Here the question was which of 8 crystals of space group Pmm2 reaches a mean nearest-neighbour distance of 2.4038 Å, to within 0.0200 Å. The candidates were done one after another with PBEsol in VASP. For each candidate, the mean atomic mass is already known, as listed below.

| candidate | mean atomic mass (u) |
|---|---|
| AlGaIn2P4 | 56.3 |
| ZrSiGe2 | 66.1 |
| MgZr2PbS6 | 60.6 |
| NbCrN2 | 43.2 |
| Sc3InN4 | 38.2 |
| Ca2ZrTiO6 | 31.5 |
| ZrGe2SnO8 | 40.3 |
| WMoSn2S8 | 64.5 |

The choice is guided by earlier results for crystals of space group Pmm2: in those, a higher mean atomic mass mostly came with a larger mean nearest-neighbour distance.

1. The search begins with WMoSn2S8. Its mean nearest-neighbour distance is 2.4272 Å.
2. Too high, so the next choice is a crystal whose mean atomic mass is lower. That is MgZr2PbS6, at 60.6 u, and it comes out at 2.4372 Å.
3. Against expectation, the result for MgZr2PbS6 is further from the target. The mean atomic mass is evidently not the whole story, so the search continues. Since the value exceeds the target, AlGaIn2P4 comes next, with a lower mean atomic mass of 56.3 u. It gives 2.4167 Å.

This crystal is the answer, since its result is within the tolerance of the target.